This entry tracks the search for the biaxial strain in the (001) plane that brings the strain normal to the plane of Cs2Sn2Br3Cl3 (Pmm2) to 1.054 %, within 0.200 %, using PBEsol calculations in VASP. The available runs cover -2.4, -1.2, +1.2 and +2.4 %, and nothing in between or beyond.

We start at +2.4 %, which gives -2.306 %. So far the result is too low. We know that a crystal that is stretched in a plane usually gets thinner across it, so the search moves to -1.2 %. That run gives 1.160 %. That result is within the tolerance, which ends the search. An interpolation between the runs puts the exact value of 1.054 % at about -1.09 %.